The target was a transverse strain of 1.0 %, within 0.1 %, for Zr6FeTe2 (P-62m), to be reached by choosing the strain along [1-100] under uniaxial stress. The calculations were done with PBEsol in VASP 6.6.1. The calculations could be set up only at the following settings: -3, -1.5, +1.5 and +3 %.

At +3 %, the first result was -0.9 %. The last value was too low. The next setting, -1.5 %, was taken from the side indicated by the fact that a crystal that is stretched in one direction usually shrinks across it, and the run gave 0.5 %.

A straight line through the last two runs reached the target at about -3.1 %. The nearest available setting was -3 %, which gave 1.0 %. Since this lay within the tolerance, the search was complete.